The onset of strong absorption of CS2 (Cmce) depends on the pressure. We look for the pressure that gives 4.086 eV, within 0.020 eV. For this we run HSE06+D3 calculations in VASP. The calculations can be done only at 0, 0.5, 1 and 2 GPa.

At 0 GPa, the first run gives 4.330 eV. The first run sits at one end of the available settings. Its value is too high. Settings on one side remain to be tried. Next comes 1 GPa, with a result of 4.075 eV. This result matches 4.086 eV within the tolerance. So the search is complete.